Finding the share of Hf replaced by Nb at which HfSi (Pnma) reaches a target lattice parameter a

Calculations with PBE in the unnamed code are used to find the share of Hf replaced by Nb that brings the lattice parameter a of HfSi (Pnma) to 6.897 Å, within 0.004 Å. Calculations can be done at 0, 6.25, 12.5 and 25 % and at no other setting.

The first value, obtained at 25 %, is 6.818 Å. A value that is too low at the outermost setting leaves a single direction open. The search therefore continues with 6.25 % and obtains 6.885 Å. The last two runs, joined by a straight line, point to about 2.9 %. At 0 %, the nearest setting available, the result is 6.899 Å. This agrees with 6.897 Å to within the tolerance, and the search is complete.